## Matching a wanted band gap among crystals of space group I4/m that contain oxygen

Our goal is a crystal with a band gap of 1.671 eV, within 0.200 eV, among 8 crystals of space group I4/m that contain oxygen. With PBEsol in GPAW, we calculate one candidate at a time until we find one.

For every candidate the formation energy is known from earlier calculations, and the table below summarises these values.

```
candidate  formation energy (eV/atom)
NbSnPb2O6                       -1.73
Sr2ZrRuO6                       -2.64
Sr2HfRuO6                       -2.64
Sr2ZrSnO6                       -2.87
ZrHfPb2O6                       -2.54
Sr2TiSnO6                       -2.78
ZrSnPb2O6                       -2.02
Sr2HfSnO6                       -2.88
```

Since earlier results for crystals of space group I4/m that contain oxygen show that those with a higher formation energy mostly have a smaller band gap, we let the formation energy guide our choice.

1. We begin the search with Sr2HfSnO6, obtaining a band gap of 4.159 eV.
2. Because the value is above the target, we look for a higher formation energy and take ZrSnPb2O6 (-2.02 eV/atom). Its result is 2.196 eV.
3. From the last two results, a linear estimate gives a formation energy of roughly -1.79 eV/atom. Among the candidates left, NbSnPb2O6 is nearest with -1.73 eV/atom. The result is 0.000 eV.

No untried candidate has a formation energy between -2.02 eV/atom and -1.73 eV/atom, which is the range that the results so far and the guiding rule point to for the crystal we are after. The search for a crystal meeting the target of 1.671 eV therefore finishes after three runs without a match, and the best result remains that of ZrSnPb2O6, at 2.196 eV.